Among 16 crystals of space group Pm, we seek one whose effective electron mass is 0.506 mₑ, within 0.020 mₑ. Calculations with PBE in VASP 6.6.1 check the candidates one at a time. Past calculations have worked out the band gap for each of these crystals. The table below collects them.

\begin{tabular}{lr}
\hline
candidate & band gap (eV) \\
\hline
MgZn2CdTe3Se & 0.89 \\
ZnCdSeS & 0.83 \\
In2SiGeO7 & 1.64 \\
Ga4Te2SeS & 0.80 \\
CsSrI2Cl & 3.88 \\
MgCd3SeS3 & 1.25 \\
KLiTe2H2 & 2.31 \\
Na2BiH2I & 0.37 \\
KAgH2O2 & 1.06 \\
Ba7SrZn4S12 & 2.13 \\
Na2SbH2I & 0.46 \\
Zn4Te2SeS & 0.37 \\
HfSn2N4 & 0.64 \\
Si3GePb2N8 & 0.61 \\
BiSb3Te4Se2 & 0.45 \\
Al8As7P & 1.40 \\
\hline
\end{tabular}

Earlier results give a useful hint, at least for crystals of space group Pm. The band gaps and effective electron masses mostly move together. So a candidate with a larger band gap likely has a larger effective electron mass.

For KLiTe2H2, the first candidate, the effective electron mass is 0.536 mₑ.

The result is above the target. We turn to a crystal with a smaller band gap: Ba7SrZn4S12, at 2.13 eV. Its result is 0.504 mₑ.

The answer is Ba7SrZn4S12. Its result, 0.504 mₑ, meets the target after two runs.